I searched 9 crystals of three elements for a bulk modulus of 129.66 GPa, allowing 8.00 GPa either way, calculating one candidate at a time with GFN1-xTB in tblite 0.8.0. Earlier calculations give the mean nearest-neighbour distance for all candidates. I list them below.

| candidate | structure | mean nearest-neighbour distance (Å) |
|---|---|---|
| Si5Sn2Pb | Cm | 2.4975 |
| Al5P4N | R3m | 2.2841 |
| B5As2N3 | Imm2 | 1.6554 |
| ZrWSe4 | P-6m2 | 2.5938 |
| Al4As3P | P-4m2 | 2.4008 |
| SiGeC14 | Imm2 | 1.5974 |
| TaSi5C6 | P31m | 1.9470 |
| Ga4AsP3 | P-43m | 2.4515 |
| Al4AsP3 | Cm | 2.3908 |

The choice of candidates follows earlier results for crystals of three elements: there, those whose mean nearest-neighbour distance is larger mostly have a bulk modulus that is lower. For the first candidate, ZrWSe4, I obtained 49.92 GPa. To bring the value up, I turned to a crystal with a smaller mean nearest-neighbour distance. That was Al5P4N, at 2.2841 Å, which gave 71.97 GPa. Too low. I picked B5As2N3 next, with a smaller mean nearest-neighbour distance of 1.6554 Å, and obtained 242.09 GPa. Since the result was too high, the next candidate needed a larger mean nearest-neighbour distance. I chose TaSi5C6, with 1.9470 Å, and got 186.93 GPa. After four runs, I stopped the search without a match. Judging from the results so far and the rule that guided the search, the wanted crystal should have a mean nearest-neighbour distance between 1.9470 Å and 2.2841 Å, but none of the untried candidates lies in that range. The closest result was that of TaSi5C6, at 186.93 GPa.